Screening films with (10-10) faces by surface energy

Find one of 9 films with (10-10) faces whose surface energy is 2.638 J/m², within 0.090 J/m². You compute the candidates one after another using PBE in the unnamed code. Previous calculations supply the mean nearest-neighbour distance of all candidates, listed below.

```
candidate             crystal structure    film  mean nearest-neighbour distance (Å)
AlGa2In3As3P3(10-10)               P31m  18.5 Å                                 2.47
Ti3CN2(10-10)                     P-3m1   5.2 Å                                 1.93
CoPdO2(10-10)                      R-3m   5.0 Å                                 1.87
In6SbAs2P3(10-10)                  P31m   6.5 Å                                 2.60
Ga6Sb3AsP2(10-10)                  P31m  18.7 Å                                 2.47
Ag2O(10-10)                   CdI2 type  11.1 Å                                 2.25
NiPdSi(10-10)                     P-62m   5.3 Å                                 2.33
Ta2NbO6(10-10)                    P-3m1   6.3 Å                                 1.96
TaVC2(10-10)                       R-3m   3.6 Å                                 2.04
```

Among films with (10-10) faces, those with a larger mean nearest-neighbour distance mostly have a lower surface energy in earlier results, and this guides our choice. NiPdSi(10-10) comes first, with a surface energy of 1.704 J/m². Since the value falls short of the target, TaVC2(10-10) comes next, with a smaller mean nearest-neighbour distance of 2.04 Å. It gives 2.692 J/m². That matches the target of 2.638 J/m², and the search ends after two runs.